# Looking for the biaxial strain in the (100) plane that gives Y2Si2O7 (C2/m) the wanted volume per atom

Goal for Y2Si2O7 (C2/m): find the biaxial strain in the (100) plane at which its volume per atom reaches 13.45 Å³, within 0.02 Å³. We calculate this with PET-OMat-S in UPET 0.3.1. The available settings are limited to -0.75, 0, +0.75 and +1.5 %, and the answer must be sought among these.

First run at 0 %: 13.32 Å³. +1.5 % is the next setting to try, since the current value is too low and stretching a crystal usually gives it more volume. It comes out at 13.56 Å³. From a straight line through the two latest results, the target should be near +0.81 %. At +0.75 %, the closest option, the result is 13.44 Å³. That is within the tolerance, so the search stops here after three runs.

To keep track, the runs just described are listed here in the order they were made.

```json
[
  {"strain (%)": 0, "volume per atom (Å³)": 13.32},
  {"strain (%)": 1.5, "volume per atom (Å³)": 13.56},
  {"strain (%)": 0.75, "volume per atom (Å³)": 13.44}
]
```